For Ta2Al3C4 (P6_3/mmc), the biaxial strain in the (11-20) plane is to be found at which the volume per atom comes to 11.57 Å³ ± 0.03 Å³. Each setting is calculated with MACE-MPA-0 in MACE. Calculations are available only at the following settings: -2, -1, 0, +1 and +2 %.

At 0 %, the starting point, the calculation gives 11.26 Å³. Because stretching a crystal usually gives it more volume, a result that is too low tells us which side to search next. The protocol takes +1 % and obtains 11.41 Å³. From the last two results a linear estimate of +2.1 % follows. The nearest available setting to this is +2 %, which gives 11.56 Å³. The deviation from the target is now within the tolerance. The search therefore ends after three runs.

To close the protocol, the runs are listed below in the same order in which they were made.

\begin{tabular}{lr}
\hline
strain (\%) & volume per atom (Å³) \\
\hline
0 & 11.26 \\
1 & 11.41 \\
2 & 11.56 \\
\hline
\end{tabular}